The task is to find the strain along [001] under uniaxial stress at which TiNbV2O8 (Cmm2) has a volume per atom of 10.258 Å³, within 0.006 Å³. The calculations are carried out with PBEsol in Quantum ESPRESSO 7.5. The set of available settings is limited to -3, -2, -1 and 0 %.

Starting at 0 %, we obtain 10.387 Å³. At this stage the value is too high. We know that stretching a crystal usually gives it more volume, so we move to -1 % and obtain 10.344 Å³. From a straight line through the two most recent points, the target lies near -3.0 %. At -3 %, the nearest available setting, the result is 10.261 Å³. This is within the tolerance, so the search stops here.